Target: a mean nearest-neighbour distance of 2.23 Å, within 0.02 Å, among 14 crystals that contain phosphorus. Candidates were calculated one by one with PBE in VASP.

For all candidates the mean atomic mass is already available:

| candidate | mean atomic mass (u) |
|---|---|
| TaNbAsP (Pm) | 94.9 |
| CoNiPBr (P3m1) | 57.1 |
| In2BSb2P (C2/m) | 85.8 |
| Al6P2C3 (R-3m) | 23.6 |
| In3SbP2 (I-4m2) | 88.0 |
| Al2In4P3N3 (Cm) | 54.0 |
| In5As2P2N (R3m) | 80.0 |
| In2AsP (Pca2_1) | 83.9 |
| Al2GaInAsP3 (Ima2) | 50.8 |
| Cr2AsP (P-6m2) | 52.5 |
| TaNb2WP4 (R3m) | 84.3 |
| Al2Ga2PN3 (Amm2) | 33.3 |
| Ca2PI (R-3m) | 59.5 |
| In6Sb3As2P (P31m) | 102.9 |

Earlier results for crystals that contain phosphorus suggest that the mean nearest-neighbour distance is mostly larger where the mean atomic mass is higher, and the search uses this as a guide.

For Al6P2C3, the first candidate, the mean nearest-neighbour distance is 2.11 Å. Below the target, hence a higher mean atomic mass: Al2Ga2PN3, with 33.3 u, gives 2.00 Å. Al2Ga2PN3 does not follow the rule of thumb: its result lies further from the target, so the mean atomic mass alone is not enough. We continued. Since the value falls short, we chose Al2In4P3N3, with a higher mean atomic mass of 54.0 u, and obtained 2.14 Å. From the last two runs, a linear estimate points to a mean atomic mass of about 67.3 u. Ca2PI, with 59.5 u, is closest among the rest and yields 3.00 Å. Too high. A lower mean atomic mass should help, so CoNiPBr (57.1 u) comes next, giving 2.24 Å. So this is the one, and the search is complete after five runs.